Search among crystals that contain oxygen for a crystal with a given minimum direct gap

We search 12 crystals that contain oxygen for a minimum direct gap of 3.889 eV, within 0.100 eV, with one LDA calculation in FLEUR MaX-R8.1 per candidate. All crystal structures were relaxed beforehand with HSE06.

The mean atomic mass of each candidate is already known:

```
candidate	structure	mean atomic mass (u)
HfTiO4	I-4m2	48.4
Sr2TaAlO6	Fm-3m	47.9
Zn2GeSnO6	R3	41.8
InAsO3	R3m	47.5
SrSc2HfO6	P4/mmm	45.2
CaO	rock salt	28.0
Sc2Ge2O7	C2/m	31.6
In2O3	R-3c	55.5
SrSnO3	Imma	50.9
Li3BiO4	I-43m	36.7
SnO2	fluorite	50.2
SnO2	Fd-3m	50.2
```

Among crystals that contain oxygen, a higher mean atomic mass has mostly gone with a smaller minimum direct gap in earlier results. The choice is guided by this.

1. We start with Li3BiO4, whose minimum direct gap comes out as 1.356 eV.
2. This is too low, so a crystal with a lower mean atomic mass follows: CaO (28.0 u), which gives 3.852 eV.

This result is within tolerance of the target, so this is the crystal sought.